## Which of the crystals of space group P-6m2 has the wanted band gap

We search 12 crystals of space group P-6m2 for one with a band gap of 2.08 eV, within 0.08 eV. Each candidate is calculated separately with MS2 in GPAW. Geometries were taken from an earlier relaxation with PBE. The mean atomic mass of each candidate is already known:

<table>
<tr><th>candidate</th><th>mean atomic mass (u)</th></tr>
<tr><td>Sc2GaInO6</td><td>37.0</td></tr>
<tr><td>Y2MgSe4</td><td>74.0</td></tr>
<tr><td>In2NiCu2Au</td><td>102.1</td></tr>
<tr><td>Y2MgS4</td><td>47.2</td></tr>
<tr><td>Mg2Zn2AgAu</td><td>80.7</td></tr>
<tr><td>NaLiS2</td><td>23.5</td></tr>
<tr><td>Y2MgTe4</td><td>101.8</td></tr>
<tr><td>Al2GaInO6</td><td>33.5</td></tr>
<tr><td>K6AsP</td><td>42.6</td></tr>
<tr><td>Mg2ZnCdAgAu</td><td>88.5</td></tr>
<tr><td>KZn4AsO3</td><td>47.1</td></tr>
<tr><td>KMg4AsO3</td><td>28.8</td></tr>
</table>

Earlier results for crystals of space group P-6m2 show that a higher mean atomic mass mostly goes with a smaller band gap. This guides the choice.

1. The search begins with Y2MgTe4. The result is 1.31 eV.
2. Since the result is too low, the next candidate has a lower mean atomic mass: Y2MgSe4, at 74.0 u, giving 1.88 eV.
3. Too low. Next is Y2MgS4, whose mean atomic mass is lower, at 47.2 u. The result is 2.10 eV.

This is the crystal we wanted. We stop here.